## Screening crystals of two elements by maximum zone-centre phonon frequency without LO shift

The target was a maximum zone-centre phonon frequency without LO shift of 168.6 cm⁻¹, within 20.0 cm⁻¹, among 11 crystals of two elements. Calculations used WC in GPAW, one candidate at a time.

The volume per atom of each candidate was known from earlier calculations and is listed below.

```
candidate     structure  volume per atom (Å³)
CeO           rock salt                14.961
RbCl           P6_3/mmc                43.590
GaSb           wurtzite                28.564
HfN           rock salt                11.482
BaSi2            P4_332                24.913
K2Se       antifluorite                36.819
SiC            wurtzite                10.400
K2S        antifluorite                32.938
SiSn           wurtzite                26.891
K2Te       antifluorite                44.273
CdO           rock salt                12.889
```

Earlier results for crystals of two elements showed that those with a larger volume per atom mostly had a lower maximum zone-centre phonon frequency without LO shift. This trend guided the choice of candidates.

Candidate 1, GaSb, gave a maximum zone-centre phonon frequency without LO shift of 222.6 cm⁻¹.

Since the value exceeded the target, K2S was chosen for its larger volume per atom of 32.938 Å³. Its result was 164.1 cm⁻¹.

This was the crystal sought, and the search for 168.6 cm⁻¹ ended after two runs.